**Finding the strain along [0001] under uniaxial stress that gives Mn3GaFe3Bi (P-6m2) the density of states near the Fermi level we want**

This example shows how to search for the strain along [0001] under uniaxial stress that brings the density of states near the Fermi level of Mn3GaFe3Bi (P-6m2) to 0.776 states/eV per atom, within 0.005 states/eV per atom. Each run is a PBE calculation in VASP. Only the following settings are available for the runs: -3, -2, -1 and 0 %.

Our first calculation is at 0 %. The result is 0.874 states/eV per atom. Our first run sat at one end of the range of settings, and the value it gave was too high. The only way forward is towards the other end, so we try -1 % next and obtain 0.838 states/eV per atom. Using a linear estimate based on the last two runs, the target should lie at about -2.7 %. We try -3 %, the nearest available setting, which gives 0.777 states/eV per atom. That is close enough to the target of 0.776 states/eV per atom, and we can stop.